At which biaxial strain in the (0001) plane does the volume per atom of Cu5Au3Sb8 (P-3m1) come to 21.1 Å³, within 0.1 Å³? Calculations with r2SCAN, carried out in VASP, are used to answer this. Calculations can be carried out only at the following settings: -2, -1, 0, +1 and +2 %.

The first run, at 0 %, gives 20.9 Å³.
The current value is too low. It is known that stretching a crystal usually gives it more volume, so the search continues with +1 %, which yields 21.1 Å³.
This is within the tolerance, and the search ends here.